To find the pressure at which ZrTi3Si2Ge2 (Pm) has a change in volume per atom of −8.25 % (within 0.40 %), calculations were run with PBE using VASP. Within this data set, results can only be looked up at 4, 8, 12 and 16 GPa.

The first run, at 16 GPa, gives −9.36 %. The search started at one end of the available settings. That first value is too low, so the remaining candidates all lie on one side, and 8 GPa comes next. Its result is −5.24 %. A straight line through the last two runs reaches the target at about 13.8 GPa. The nearest available setting is 12 GPa, which gives −7.41 %. No available setting gives a result close enough to −8.25 %. The target lies between the results of two neighbouring settings, 12 GPa and 16 GPa, and neither is within the tolerance. 12 GPa comes closest, with −7.41 %. On a straight line between the two results, the target falls at about 13.7 GPa.

The runs described above are summarised in the table below, in the order in which they were performed.

| pressure (GPa) | change in volume (%) |
|---|---|
| 16 | −9.36 |
| 8 | −5.24 |
| 12 | −7.41 |